The task is to find, among 15 crystals of space group R-3m, a crystal whose maximum zone-centre phonon frequency without LO shift is 219.7 cm⁻¹ to within 20.0 cm⁻¹. Each candidate is calculated in turn with PET-OMat-S, using UPET 0.3.1.

From earlier calculations we know the mean nearest-neighbour distance of each candidate, and these values are collected in the table that follows.

```
candidate	mean nearest-neighbour distance (Å)
AlFeAu2O4	1.995
Mn2GaTlCo4	2.436
LiAlS2	2.479
ZrTaC2	2.272
TaMo3N4	2.174
Fe4CoNi2	2.417
CrFeCu4Ge2	2.538
Al4In	2.858
Sc4Te3	2.920
EuMnO2	2.370
LuTlTe2	3.164
ScVAs2	2.591
Cu2SbBr	2.705
Ta5W2C7	2.209
HfNbSi2	2.608
```

We can guide the search with a trend seen in earlier results for crystals of space group R-3m: where the mean nearest-neighbour distance is larger, the maximum zone-centre phonon frequency without LO shift is mostly lower.

The calculation for Ta5W2C7, our first candidate, yields 660.3 cm⁻¹. Since we are above the target, the next candidate should have a larger mean nearest-neighbour distance. We choose Sc4Te3, whose mean nearest-neighbour distance is 2.920 Å, and get 218.0 cm⁻¹. This crystal is therefore the one we were looking for, and the search ends here.